At which strain along [001] under uniaxial stress does the transverse strain of Al5InAs2N4 (Cm) reach -0.901 %, within 0.090 %? Calculations with PET-MAD-S 1.6 in UPET answer this. Values are available at -2.4, -1.2, +1.2 and +2.4 %. Other settings have no entries.

Run 1 is at -2.4 %. The result is 0.901 %. So far the result is too high. We know that a crystal that is stretched in one direction usually shrinks across it. This points to +1.2 %, which gives -0.441 %. Drawing a straight line through the last two results puts the target near +2.4 %. The closest setting we can use is +2.4 %. The result is -0.888 %. This is within the tolerance. The search ends here.